# A target formation energy among crystals of space group P2_1/c

We have 13 crystals of space group P2_1/c and want one whose formation energy is -2.6708 eV/atom, plus or minus 0.1000 eV/atom. One candidate at a time, we calculate it with PBEsol in Quantum ESPRESSO. We can start from what earlier calculations tell us, namely the volume per atom of each candidate:

| candidate | volume per atom (Å³) |
|---|---|
| LiYO2 | 12.8 |
| WMoO6 | 13.1 |
| Y2Si2O7 | 12.8 |
| MgNiTe4 | 24.8 |
| OsSbS | 18.3 |
| TaNbO4 | 11.7 |
| Ba2TaBiO6 | 15.4 |
| TaNO | 10.5 |
| K2SnCl6 | 28.1 |
| CoCuTe4 | 21.6 |
| VO2 | 9.0 |
| HfSnO4 | 12.4 |
| GeSnSe4 | 25.8 |

Among crystals of space group P2_1/c, a larger volume per atom has mostly gone with a higher formation energy in earlier results, so we can use the volume per atom as a guide. For the first run we take GeSnSe4 and get -0.1507 eV/atom. The result is above the target, so we pick a crystal with a smaller volume per atom, namely TaNbO4 at 11.7 Å³, and get -2.6494 eV/atom. So this crystal is the match, and the search ends after two runs.